The task is to find, among 10 crystals of space group P4/mmm, a crystal whose linear thermal expansion coefficient at 300 K is 7.99 ×10⁻⁶/K. A deviation of 0.40 ×10⁻⁶/K is allowed. The calculations use PBEsol in Quantum ESPRESSO 7.5, one crystal after another.

We already know the bulk modulus of every candidate from earlier calculations. The values are as follows.

```
candidate	bulk modulus (GPa)
TiNbC2	296.4
TiZnIr2	250.0
HfTiN2	288.3
VPd	223.5
CaPbF4	80.1
LaPbS2	69.9
NbRh	244.7
SrCaS2	57.0
TiTaC2	309.3
La2PTe	71.8
```

Among crystals of space group P4/mmm, a higher bulk modulus mostly goes with a smaller linear thermal expansion coefficient at 300 K. This is known from earlier results, and it guides our choice.

We start with VPd. The result is 9.38 ×10⁻⁶/K.

The value exceeds the target. Next is TiZnIr2, with a higher bulk modulus, namely 250.0 GPa. The calculation gives 7.76 ×10⁻⁶/K.

This crystal meets the target of 7.99 ×10⁻⁶/K. We stop after two runs.